Screening crystals of three elements for a given Debye temperature

The task is to find, among 8 crystals of three elements, one with a Debye temperature within 10.0 K of 566.7 K. Each candidate requires a separate SevenNet-0 calculation in SevenNet.

The mean atomic mass of each candidate is already known and is listed below.

\begin{tabular}{lrr}
\hline
candidate & structure & mean atomic mass (u) \\
\hline
MnFeCo2 & P4mm & 57 \\
Mg2SeS & P-4m2 & 40 \\
Hf2TiN2 & R3m & 87 \\
TiV3O8 & P2/m & 27 \\
NiCuRh & I4mm & 75 \\
Zr4TiN5 & Immm & 48 \\
BiSbO4 & P2\_1/c & 66 \\
Ba2NbO4 & I4/mmm & 62 \\
\hline
\end{tabular}

The choice is guided by earlier results for crystals of three elements, in which a higher mean atomic mass was mostly accompanied by a lower Debye temperature. Run 1: MnFeCo2, 511.7 K. The result falls short of the target. The next candidate has a lower mean atomic mass: Zr4TiN5 (48 u), giving 573.7 K. The tolerance is met, and this crystal is the one looked for. The search took two runs.